### Searching crystals that contain nitrogen for a wanted estimated Vickers hardness

We search 13 crystals that contain nitrogen for an estimated Vickers hardness of 9 GPa. The tolerance is 1 GPa. Candidates are calculated one at a time with PET-OMAD-S+D3(BJ) in UPET. The formation energy of every candidate is known from earlier calculations. Here they are.

```
candidate         formation energy (eV/atom)
Al2Ga4P5N (C2)                       -0.4510
AlGaInN3 (Cm)                        -0.7391
AlN (wurtzite)                       -1.5547
Ga6InN7 (R3m)                        -0.5546
Si3Ge2SnN8 (Pm)                      -0.6588
Al4Ga3As6N (R3m)                     -0.2692
Al2Ga4PN5 (C2)                       -0.7156
Si3Ge3N8 (R-3m)                      -0.8180
AlGaInN3 (P3m1)                      -0.6809
SiGe5N8 (R-3m)                       -0.4423
AlGaIn4N6 (P3m1)                     -0.3386
GaIn2AsN2 (Imm2)                     -0.1230
Ge5SnN8 (Pm)                         -0.1679
```

For crystals that contain nitrogen, formation energy and estimated Vickers hardness tend to move in opposite directions. A higher formation energy mostly means a lower estimated Vickers hardness. This trend steers the search.

The first candidate is AlN. Its estimated Vickers hardness comes out as 18 GPa. Too high. The next choice is Si3Ge3N8, whose formation energy is higher, at -0.8180 eV/atom. Its result is 32 GPa. The rule of thumb does not hold for Si3Ge3N8. Its result moved away from the target. Clearly, the formation energy is not the only factor. We are above the target. We pick a crystal with a higher formation energy. That is GaIn2AsN2, with -0.1230 eV/atom, and it gives 6 GPa. Drawing a straight line through the last two results gives about -0.2032 eV/atom for the formation energy. Of those left, Ge5SnN8 (-0.1679 eV/atom) is nearest: 9 GPa. That crystal meets the target of 9 GPa. The search ends after four runs.